# Searching crystals that contain selenium for a given mean nearest-neighbour distance

Calculations with rev-vdW-DF2 in CP2K 2026.2 are run on 13 crystals that contain selenium in turn. The aim is a mean nearest-neighbour distance of 1.8651 Å. The tolerance is 0.0200 Å. The following table lists the mean atomic mass of the candidates, which is already known.

| candidate | mean atomic mass (u) |
|---|---|
| ZrHfSe2S2 (P3m1) | 82 |
| Hf2SeSF4 (P4/mmm) | 68 |
| Re4TeSe4S3 (Pm) | 107 |
| Nb3WSeS7 (P3m1) | 64 |
| ZnAl2Se4 (I-4) | 62 |
| SiH2Se (P4/mmm) | 27 |
| Cd2SeS (P-4m2) | 84 |
| ZrPtSe2S2 (P-3m1) | 85 |
| BaYSe2F (P4/mmm) | 81 |
| Cd2SeS (P4/nmm) | 84 |
| Mg2Zn3SeS4 (R3m) | 45 |
| Se3S (Im-3m) | 67 |
| TaTlSe4 (P-6m2) | 117 |

In earlier results for crystals that contain selenium, the mean atomic mass and the mean nearest-neighbour distance mostly rise together. Candidates with a higher mean atomic mass are therefore expected to have a larger mean nearest-neighbour distance. This guides the choice. The first calculation is for Cd2SeS (P-4m2). The mean nearest-neighbour distance is 2.6008 Å. The result lies above the target. The search moves to a lower mean atomic mass. The next candidate is SiH2Se, with 27 u. It yields 1.8715 Å. The sought crystal has been found. No further candidates are checked.